# Finding the pressure that sets the lattice parameter c of GaN (wurtzite)

We look for the pressure that brings the lattice parameter c of GaN (wurtzite) to 5.2175 Å. A deviation of 0.0050 Å is allowed. The method is SevenNet-0, in SevenNet 0.13.0. The available settings are 0, 2.5, 5, 7.5 and 10 GPa, and no others.

We begin at 10 GPa and get 5.1479 Å.

At this point the value is too low. The next setting follows from a known fact: pressure usually shortens the lattice parameters. So we take 7.5 GPa. This gives 5.1701 Å.

A straight line through the last two runs reaches the target at about 2.2 GPa. The nearest available setting is 2.5 GPa. It gives 5.2167 Å.

That is close enough. The search took three runs.